## Hunting for a particular bulk modulus among crystals that contain chlorine

Calculations with PET-OMat-S in UPET 0.3.1, made one candidate at a time, are used to find which of 13 crystals that contain chlorine reaches a bulk modulus of 31.5 GPa, within 3.0 GPa.

Previous calculations supply the formation energy of all the candidates, gathered in the table below.

| candidate | structure | formation energy (eV/atom) |
|---|---|---|
| CsSnBrCl2 | P4/mmm | -1.54 |
| Li6VBr7Cl | I4mm | -1.56 |
| CdPb2Cl6 | P-31m | -1.28 |
| La3In4Cl | I4/mcm | -0.90 |
| CsHgCl3 | cubic perovskite | -1.34 |
| In3BrCl2 | P-6m2 | -0.88 |
| Ti4HCl | P2/m | -0.30 |
| InTlAsCl | Fmmm | -0.45 |
| Cs2GePbCl6 | P4/mmm | -1.59 |
| Ni3P2Cl2 | C2/m | -0.43 |
| Sr10As5Br4Cl | R-3m | -1.66 |
| Al2Ga2P3Cl3 | C2 | -0.63 |
| KNa2Cl3 | Immm | -1.98 |

Among crystals that contain chlorine, a higher formation energy has usually gone hand in hand with a higher bulk modulus. That pattern steers the search.

We start with CsHgCl3, which gives 27.2 GPa. The result falls short, pointing to a crystal with a higher formation energy. We take CdPb2Cl6, at -1.28 eV/atom, and obtain 32.4 GPa. That settles it: this is the crystal that meets the target of 31.5 GPa.